Dependence of the volume per atom of Ni (fcc) on share of Ni replaced by Pd

The aim was to find the share of Ni replaced by Pd for which the volume per atom of Ni (fcc) equals 14.31 Å³ within 0.20 Å³. All runs used PET-OMat-S in UPET 0.3.1. Calculations are available only at the following settings: 0, 25, 50, 75 and 100 %.

At 0 %, the calculation gives 10.76 Å³. A value below the target at the limiting setting restricted the search to the settings on the opposite side. Accordingly, 50 % was chosen for the second run, and it gave 13.17 Å³. A linear estimate from the last two results places the target near 74 %. At the closest available setting, 75 %, we obtain 14.28 Å³. With the target of 14.31 Å³ reproduced within the tolerance, the search is complete.